Which of 13 crystals of space group F-43m that contain chlorine has a minimum direct gap of 1.658 eV, within 0.200 eV? The minimum direct gap is calculated with r2SCAN in GPAW 26.7.0, one candidate at a time.

The table below lists the mean atomic mass of every candidate, known beforehand.

```json
[
  {"candidate": "TlClO4", "mean atomic mass (u)": 51},
  {"candidate": "CsNaYTlCl6", "mean atomic mass (u)": 66},
  {"candidate": "CsKScAgCl6", "mean atomic mass (u)": 54},
  {"candidate": "CsRbTl2Cl6", "mean atomic mass (u)": 84},
  {"candidate": "CsKLaAgCl6", "mean atomic mass (u)": 63},
  {"candidate": "RbKInAgCl6", "mean atomic mass (u)": 56},
  {"candidate": "CsKAgSbCl6", "mean atomic mass (u)": 61},
  {"candidate": "CsRbIn2Cl6", "mean atomic mass (u)": 66},
  {"candidate": "CsClO4", "mean atomic mass (u)": 39},
  {"candidate": "RbKLiInCl6", "mean atomic mass (u)": 46},
  {"candidate": "RbKNaInCl6", "mean atomic mass (u)": 48},
  {"candidate": "CsRbNaYCl6", "mean atomic mass (u)": 54},
  {"candidate": "NaClO4", "mean atomic mass (u)": 20}
]
```

Earlier results hold a useful trend for crystals of space group F-43m that contain chlorine. Their minimum direct gaps mostly fall as their mean atomic masses rise, so a higher mean atomic mass points to a smaller minimum direct gap, and this guides the choice. Starting with CsNaYTlCl6, the minimum direct gap comes out as 4.838 eV. The value exceeds the target. A crystal with a higher mean atomic mass is next, CsRbTl2Cl6 with 84 u, and it gives 1.768 eV. This crystal is the one sought, and the search ends.